The question was which of 11 crystals of space group F-43m reaches a formation energy of −0.47 eV/atom within 0.09 eV/atom, and we answered it by calculating one candidate at a time with optB88-vdW in CP2K. The table below lists the volume per atom of each candidate, as known from earlier calculations.

| candidate | volume per atom (Å³) |
|---|---|
| TiAlIrW | 14.975 |
| TiAlRuW | 14.957 |
| CsRbNaYCl6 | 30.262 |
| CsKNaYCl6 | 30.085 |
| TaNb5 | 18.950 |
| CsNaYTlCl6 | 30.023 |
| KNbCl6 | 29.093 |
| In5CuSe8 | 26.767 |
| Ga5CuSe8 | 22.858 |
| MgGaAgPt | 16.852 |
| Al5CuSe8 | 21.640 |

In earlier results for crystals of space group F-43m, the formation energy was mostly lower where the volume per atom was larger. The search uses this as a guide. The search began with MgGaAgPt, with a result of −0.29 eV/atom. Since the result is too high, we chose TaNb5, whose volume per atom is larger at 18.950 Å³, and obtained 0.17 eV/atom. The result for TaNb5 moved away from the target, against the rule of thumb, so the volume per atom is clearly not all that counts. We continued the search nonetheless. Since the result is too high, we chose Ga5CuSe8, whose volume per atom is larger at 22.858 Å³, and obtained −0.45 eV/atom. That is close enough to the target, −0.47 eV/atom, and the search ends with this crystal after three runs.